## Biaxial strain in the (001) plane as a handle on the band gap of SiO2 (rutile)

The goal is a band gap of 8.49 eV, within 0.04 eV, for SiO2 (rutile). The setting to adjust is the biaxial strain in the (001) plane, and each run uses G0W0@PBE in VASP. The crystal structures were relaxed beforehand with PBEsol, a different method from the one used for these values. For this exercise, the available settings are limited to -2, -1, 0, +1 and +2 %.

The search begins at 0 %, which gives 8.27 eV. This is too low, and a single run does not show which way to go, so a second run is made at −2 %. It gives 8.63 eV. Next, a linear estimate from the last two runs gives about −1.2 %, so the run is made at −1 %. It gives 8.42 eV. Since 8.49 eV lies between the results for the adjacent settings −2 % and −1 %, and neither is within the tolerance, no available setting fits. The best we can report is −1 %, giving 8.42 eV. Linear interpolation between the two suggests about −1.3 %.